Lattice parameter c of Cd2SeS (P3m1) as a function of share of S replaced by Te

The aim was to find the share of S replaced by Te that brings the lattice parameter c of Cd2SeS (P3m1) to 7.0502 Å, within 0.0200 Å. I calculated it with Stillinger-Weber in LAMMPS 22 Jul 2025. Only the settings 0, 25, 50, 75 and 100 % are open to calculation here.

At 25 %, the first run gives 6.9486 Å. This is below the target. To learn which way to go, I made a second run at 50 % and obtained 7.0405 Å. The result meets the target of 7.0502 Å within the tolerance, so the search ends after two runs.